Among 9 crystals that contain tellurium, I searched for one with a density within 0.20 g/cm³ of 9.36 g/cm³, calculating the candidates one at a time with PBE in VASP 6.6.1. I already had the mean atomic mass for each candidate, as given below.

```
candidate,structure,mean atomic mass (u)
CrTe,rock salt,90
AuBiTeSe,R3m,153
MnZnTe2,P312,94
GeSnTeSe,P4/mmm,99
Cd2Hg2TeS3,P3m1,106
Hf2AlAsTe2,P-4m2,119
ZnCd3TeSe2S,Pm,90
Hg4Te2SeS,P2/m,146
Mg2ZnPbTe4,R3m,104
```

Among crystals that contain tellurium, earlier results show that those with a higher mean atomic mass mostly have a higher density. I used this to guide the choice.

1. My first calculation was for CrTe. The result is 6.37 g/cm³.
2. The result lies below the target, so the next candidate was Hf2AlAsTe2, with a higher mean atomic mass of 119 u. Its result is 8.46 g/cm³.
3. Since the result is too low, the next candidate has a higher mean atomic mass. I chose Hg4Te2SeS (146 u), which gives 9.32 g/cm³.

I therefore take this crystal as the answer to the search, after three runs in total.